## Finding a target maximum zone-centre phonon frequency without LO shift among crystals of space group C2

Our goal is a maximum zone-centre phonon frequency without LO shift of 522.8 cm⁻¹, within 9.0 cm⁻¹, and the candidates are 12 crystals of space group C2. Each is calculated separately with GFN1-xTB using tblite. The bulk modulus of every candidate is already known from earlier calculations, as the following table shows.

```
candidate,bulk modulus (GPa)
In2AsP,59.9
HfTi5C2N2,192.9
Al5As2P3,69.2
TaSi5Ge6,76.9
Al3Ga4As7,61.0
Al2GaIn2P5,70.8
Al5Ga2As7,63.8
Si5SnC6,194.8
ZrTi5C2N2,204.0
In5As2P3,61.2
Si5Ge6Sn,75.8
Si3Ge5Sn2,74.5
```

For crystals of space group C2, earlier results suggest that the bulk modulus and the maximum zone-centre phonon frequency without LO shift tend to rise together: a higher bulk modulus mostly comes with a higher maximum zone-centre phonon frequency without LO shift. This guides the choice of candidates.

For the first candidate, Al2GaIn2P5, the maximum zone-centre phonon frequency without LO shift is found to be 400.4 cm⁻¹. The result falls short of the target. We therefore choose TaSi5Ge6, with its higher bulk modulus of 76.9 GPa, and the calculation gives 330.4 cm⁻¹. Contrary to the rule of thumb, TaSi5Ge6 takes us further from the target. The bulk modulus evidently does not decide everything, and we carry on. Being below the target, the result points toward a higher bulk modulus, so we calculate HfTi5C2N2 (192.9 GPa) and find 524.2 cm⁻¹. HfTi5C2N2 meets the target with 524.2 cm⁻¹, after three runs in all.